At which biaxial strain in its plane does the mean nearest-neighbour distance of W2SeS3 (single layer) come to 2.4484 Å, within 0.0010 Å? This is determined by calculations with PET-OMat-S in UPET 0.3.1. Only 0, +0.75, +1.5 and +3 % are available as settings for the runs.

Run 1 at 0 %: 2.4386 Å. Status: the value is too low. It is known that stretching a crystal usually moves its atoms apart. Setting +1.5 % lies on the side this indicates, and its result is 2.4484 Å. That meets the target of 2.4484 Å within the set tolerance, so no further runs are needed.